**Screening crystals of space group P2/m that contain silver for a given formation energy**

Which of 13 crystals of space group P2/m that contain silver has a formation energy of −0.198 eV/atom, within 0.008 eV/atom? The formation energy is calculated with PBEsol in the unnamed code, one candidate at a time. The table lists the mean nearest-neighbour distance for each candidate, taken from earlier calculations.

| candidate | mean nearest-neighbour distance (Å) |
|---|---|
| InAgPBr | 2.6522 |
| Ni2CuAgSn4 | 2.5748 |
| Ti2NbCo4Ag | 2.4589 |
| CoNiCuAgSn4 | 2.5565 |
| Co2CuAgSn4 | 2.5596 |
| InAg2Sn | 2.9195 |
| In2Ag9Sb | 2.9157 |
| Fe3Ag4Pd3Pt2 | 2.6781 |
| GaIn2Ag9 | 2.8405 |
| Al5Ag | 2.7857 |
| In2Ag9Sn | 2.9051 |
| TiNb5Co8Ag2 | 2.4801 |
| In2Ag9Bi | 2.9066 |

Earlier results for crystals of space group P2/m that contain silver show that those with a larger mean nearest-neighbour distance mostly have a higher formation energy, and this guides the choice.

InAg2Sn comes first. Its formation energy is 0.016 eV/atom.

Since the value is too high, Ti2NbCo4Ag follows, with its smaller mean nearest-neighbour distance of 2.4589 Å. The result is −0.198 eV/atom.

This crystal meets the target within the tolerance, which ends the search.